Selection among crystals that contain indium by mean nearest-neighbour distance

A crystal with a mean nearest-neighbour distance of 1.9375 Å within 0.0500 Å is sought among 11 crystals that contain indium. The calculations, performed one candidate at a time, employ r2SCAN in the unnamed plane-wave code. For every candidate, the mean atomic mass is available beforehand and is summarized in the table.

| candidate | structure | mean atomic mass (u) |
|---|---|---|
| NaIn | Fd-3m | 68.9 |
| Al5InSb6 | P3m1 | 81.7 |
| ScAlGaInO6 | R3 | 35.2 |
| Ba10Al10InSb | Pmm2 | 85.4 |
| In5BN6 | P31m | 55.7 |
| Al3In3Sb5As | Pmm2 | 92.4 |
| Sc4In3N7 | C2/m | 44.5 |
| GaInP2 | P3m1 | 61.6 |
| Ga7InAs8 | Pm | 75.1 |
| In2Ni2SnSb | P-4m2 | 97.9 |
| ScIn3N4 | P-43m | 55.7 |

Earlier results for crystals that contain indium show that those with a higher mean atomic mass mostly also have a larger mean nearest-neighbour distance. This tendency guides the choice of candidates.

Calculation of the mean nearest-neighbour distance of ScIn3N4, the first candidate, gives 2.1254 Å. This result is too high, so a crystal with a lower mean atomic mass is chosen next: Sc4In3N7, with a mean atomic mass of 44.5 u. It gives 2.2376 Å. The result for Sc4In3N7 moved away from the target, contrary to the rule of thumb, indicating that the mean atomic mass is not the only factor. The search continues. With the result too high, ScAlGaInO6 is selected for its lower mean atomic mass (35.2 u). Its calculated value is 1.9634 Å. Accordingly, this is the crystal in question, and the search ends here.